Finding the biaxial strain in the (110) plane at which NbP (I4_1md) has the desired mean nearest-neighbour distance

The aim is to find the biaxial strain in the (110) plane at which the mean nearest-neighbour distance of NbP (I4_1md) comes to 2.44 Å, within 0.01 Å. Calculations with PBEsol in VASP are used for this. Runs may be made at -3, -2, -1 and 0 %. No other settings are possible.

At 0 %, the first calculation yields 2.52 Å. The value obtained is too high. Physically, stretching a crystal usually moves its atoms apart. The search accordingly proceeds to -1 %, with a result of 2.50 Å.

The change was in the right direction but too small. A run further on, at -2 %, gives 2.47 Å. From a straight line through the last two points, about -3.0 % is expected to meet the target. The nearest setting is -3 %, and it gives 2.44 Å. The target is 2.44 Å, and this result falls within the tolerance. The search ends after four runs.